We look for a crystal among 11 crystals that contain tellurium whose band gap is 2.417 eV, within 0.060 eV. The band gap is calculated with HSE06@PBE, using GPAW, for one candidate after the other. The structures used here come from an earlier relaxation with PBE, not with the method of the present calculations.

We already have the mean atomic mass for all candidates, as listed below.

```
candidate	mean atomic mass (u)
Lu4Te3O3 (Cm)	113
Mg3Te2Se (P6_3mc)	68
In2Sb2Te5Se (Cm)	119
Zn2HgTe3 (Imm2)	119
Zn3BeTe4 (Amm2)	89
MgZn5Hg2Te8 (P3m1)	111
ZnCdTeSe (Pmm2)	96
TeO2 (P2_12_12_1)	53
In2Te5 (I4/m)	124
K6MgTe4 (P6_3mc)	70
Mg3Zn4CdTe8 (Pm)	92
```

We can narrow the search with a trend seen in earlier results for crystals that contain tellurium: those with a higher mean atomic mass mostly have a smaller band gap. A first calculation for K6MgTe4 gives 2.648 eV. The value lies above the target. We therefore choose a crystal with a higher mean atomic mass, namely Zn3BeTe4 (89 u), which gives 2.409 eV. This crystal is the one we were looking for, so the search ends after two runs.